# AlH3 (R-3c): band gap against biaxial strain in the (0001) plane

At which biaxial strain in the (0001) plane does AlH3 (R-3c) have a band gap of 4.15 eV, within 0.01 eV? To be answered by mBJ calculations in VASP 6.6.1. Structures relaxed beforehand with PBEsol. Runs are available only at -0.75, 0, +0.75 and +1.5 %.

First run at 0 % gives 4.13 eV. Below target, direction unknown from one point. Second run at -0.75 % gives 4.15 eV. This is within the tolerance around the target of 4.15 eV, so the search ends here after two runs.